# Which biaxial strain in the (0001) plane gives the volume per atom we want for TaMoS4 (P-6m2)

Goal: find the biaxial strain in the (0001) plane that brings the volume per atom of TaMoS4 (P-6m2) to 17.417 Å³, give or take 0.060 Å³. Method: PBE+D3(BJ), code: VASP. Calculations can be done at -2, -1, 0, +1 and +2 %, and at no other setting.

We start at 0 % and get 18.037 Å³. The current result is too high. It helps to recall that stretching a crystal usually gives it more volume. Following that, we moved to −2 %, with a result of 17.413 Å³. That is within the tolerance, so the search ends here.